Which pressure gives ZrTiO4 (R-3m) a lattice parameter a of 3.527 Å, within 0.002 Å? Each run is a SevenNet-0 calculation in SevenNet. Calculations can be done at 0, 3, 6 and 9 GPa only.

At 9 GPa the calculation gives 3.514 Å.

Current value: too low. It is known that pressure usually shortens the lattice parameters. This points to 6 GPa as the next setting, and it gives 3.528 Å.

That is near enough to 3.527 Å, so the search ends after two runs.

By interpolation, 3.527 Å exactly would fall at about 6.21 GPa.